Among 10 crystals that contain oxygen, the search looks for one with a minimum direct gap of 4.0 eV, within 0.1 eV. Each candidate is calculated separately with DD-PBE0 in VASP. These calculations start from structures relaxed with another method, HSE06. The table below gives the known mean atomic mass for every candidate.

```
candidate  structure  mean atomic mass (u)
HfTiO4         I-4m2                 48.39
InAsO3           R3m                 47.55
ZrGe2SnO6     P4/mmm                 45.12
SnPbO3        I4/mcm                 74.78
NbAlO4          C2/m                 30.65
WO3           P6/mmm                 57.96
ZnAlNO        Pmc2_1                 30.59
SrSnO3          Imma                 50.87
TiSnO4         I-4m2                 38.43
CaSn2O5         C2/c                 44.69
```

Among crystals that contain oxygen, a higher mean atomic mass mostly goes with a smaller minimum direct gap, according to earlier results. This guides the choice of candidates.

The search starts with InAsO3, which gives 5.8 eV.

With the value too high, SnPbO3 follows, with a higher mean atomic mass of 74.78 u. It yields 3.5 eV.

Since the value is below the target, a crystal with a lower mean atomic mass is chosen next. This is SrSnO3, at 50.87 u, and it gives 4.1 eV.

The value meets the target 4.0 eV within the tolerance, so this crystal is the result of the search.